At which biaxial strain in the (001) plane does the strain normal to the plane of ZrHfTi2O8 (C222) come to −1.7 %, to within 0.2 %? Calculations with PET-OMat-S in UPET are used to find out. Runs are limited to -1.5, -0.75, +0.75 and +1.5 %.

The search starts at −1.5 %, with a result of 1.7 %. A crystal that is stretched in a plane usually gets thinner across it, and the value so far is too high. The next run accordingly uses −0.75 % and yields 0.9 %.

The linear estimate is +1.69 %. The next run is therefore at +1.5 %, and it gives −1.7 %. This meets the target of −1.7 % within the tolerance, and the search stops here.

A complete list of the runs, in order of execution, follows.

| strain (%) | normal strain (%) |
|---|---|
| −1.5 | 1.7 |
| −0.75 | 0.9 |
| 1.5 | −1.7 |